Selecting among crystals that contain oxygen by density

Which of 15 crystals that contain oxygen has a density of 7.7 g/cm³, within 0.2 g/cm³? To answer this, the density is calculated for one candidate at a time with MACE-MPA-0 in MACE.

The mean atomic mass of each candidate is already known and is listed below.

```
candidate	structure	mean atomic mass (u)
TiGe3O8	P3m1	32.81
HfTiO4	P2_12_12	48.39
BaSrZr2O6	Imm2	50.34
AlSbO4	I-4	35.46
HfTi2NbO8	Imm2	41.26
Li2TaSbO6	R3	41.26
ZnCdO2	P4/mmm	52.45
Ag2ReMoO6	R-3	59.39
K4BiAsO5	Amm2	47.30
PbCO3	Pnma	53.44
Nb2Pb4O9	P-3m1	77.24
Sr3P2O8	R-3m	34.83
Na2HgGeO4	Pmm2	47.90
Na2ZrAlBO6	R3m	24.64
Sc2AlGaSiO8	Cm	26.36
```

Among crystals that contain oxygen, a higher mean atomic mass has mostly gone with a higher density in earlier results, and the choice of candidates is guided by this.

1. First, Sc2AlGaSiO8 is calculated, giving a density of 4.1 g/cm³.
2. That falls short, so the next candidate is PbCO3, with a higher mean atomic mass of 53.44 u. The calculation gives 6.2 g/cm³.
3. A linear estimate from the last two results places the target at a mean atomic mass of about 72.78 u. The nearest remaining candidate is Nb2Pb4O9, at 77.24 u, which yields 7.7 g/cm³.

The crystal sought has therefore been found, after three runs.